Among 11 crystals that contain magnesium, one with a minimum direct gap of 2.08 eV to within 0.05 eV was sought. Candidates were calculated one at a time with LDA in GPAW 26.7.0. The geometries used here come from an earlier relaxation with r2SCAN.

Each candidate's mean atomic mass, known before the search, is shown below.

```
candidate           mean atomic mass (u)
MgZn5Se2S4 (P3m1)                     53
Ca2Mg4Bi3As (P3m1)                    88
CsMgCl3 (P6_3/mmc)                    53
Mg2CdSeS2 (Cmc2_1)                    51
MgZn3SeS3 (R3m)                       49
MgZnO2 (Cm)                           30
Mg3Zn2Cd3S8 (C2/m)                    50
MgSn3C4N8 (R-3m)                      34
BaMg2P2 (P-3m1)                       50
MgCdSeS (Pmm2)                        62
Mg3HgSe2S2 (Pmm2)                     62
```

Since, for crystals that contain magnesium, a higher mean atomic mass has mostly been found together with a smaller minimum direct gap, this trend served as a guide for the choice. First in line is MgZn3SeS3, yielding 1.83 eV. Since the value falls short, a candidate with a lower mean atomic mass comes next. That is MgSn3C4N8 (34 u), which gives 1.98 eV. Since the value is below the target, the next choice is MgZnO2, whose mean atomic mass is lower at 30 u. The result is 2.06 eV. This crystal is therefore the one sought, and the search ends here.